## Tuning the bulk modulus of CaO (rock salt) by share of O replaced by Se

The task is to locate the share of O replaced by Se at which CaO (rock salt) reaches a bulk modulus of 116.06 GPa, with a tolerance of 3.00 GPa. Calculations were done with PBEsol in Quantum ESPRESSO. Runs are available only at 0, 25, 75 and 100 %.

First, at 100 %: 52.24 GPa. The first run used the setting at one end of the range, and its value came out too low. Only settings on one side remain, so 25 % is next. It gives 81.79 GPa. The trend is right but the step was too small, so 0 % was tried next, giving 115.79 GPa. Since this is within tolerance, the search ends after three runs.